Adjusting share of Zn replaced by Cd to bring ZnS (zinc blende) to a target volume per atom

For ZnS (zinc blende) I look for the share of Zn replaced by Cd that brings the volume per atom to 22.21 Å³, give or take 0.30 Å³, using r2SCAN in the unnamed code. The settings available to me are 0, 25, 50, 75 and 100 %, and no others.

Run 1, at 0 %, gives 19.56 Å³. With the first run at an end of the range and its value too low, only settings on one side remain. I tried 25 % and got 20.92 Å³. From a straight line through the last two runs the target should lie at about 49 %. At 50 %, the closest I can use, I get 22.32 Å³. The result matches the target of 22.21 Å³ closely enough, so I end the search.